**Controlling the mean nearest-neighbour distance of Sc3Al2N5 (C2/m) through the thickness of a film with (100) faces**

We searched for the thickness of a film with (100) faces that brought the mean nearest-neighbour distance of Sc3Al2N5 (C2/m) to 2.0274 Å, within 0.0050 Å, using PBEsol calculations performed with VASP. The grid of settings comprised 4.4, 8.8, 13.2 and 17.6 Å only.

At 8.8 Å, the initial calculation yielded 1.9949 Å. As the first result lay below the target and its dependence on the setting was not yet known, the next run was made at 13.2 Å. This gave 2.0290 Å. With this result inside the tolerance, the search ended.